Calculations with MACE-MPA-0+D3(BJ), performed in MACE, are used to find the share of In replaced by Al that brings the lattice parameter b of Ga2In6Te3Se5 (Pm) to 4.04 Å within 0.01 Å. Only the settings 0, 16.7, 66.7, 83.3 and 100 % could be sampled in the runs.

At 100 %, a value of 3.87 Å is obtained. With the first run placed at the extreme setting and its value too low, all remaining candidates lay on one side. Of these, 66.7 % was calculated next and yielded 3.93 Å.

The straight line through the two latest values crosses the target at roughly 6 %. Accordingly, 0 % is chosen as the nearest available setting, and 4.04 Å is obtained. Since the deviation from 4.04 Å is within the tolerance, this setting was accepted and the search was terminated after three runs.